## Adjusting the strain along [100] under uniaxial stress until Zr2HfNbO8 (P-4m2) has the wanted volume per atom

For Zr2HfNbO8 (P-4m2), I look for the strain along [100] under uniaxial stress at which the volume per atom comes to 10.937 Å³, within 0.006 Å³, using PBEsol in VASP. The available runs cover 0, +1, +2 and +3 %, with nothing in between.

Starting at +1 %, I get a value of 10.851 Å³. So far the value comes out too low. I choose +2 % next because stretching a crystal usually gives it more volume, and it gives 10.892 Å³. Going by a straight line through the last two points, the target lies at about +3.1 %. So I take +3 %, the nearest setting, which gives 10.935 Å³. This meets the target 10.937 Å³ within the tolerance, so no further runs are needed.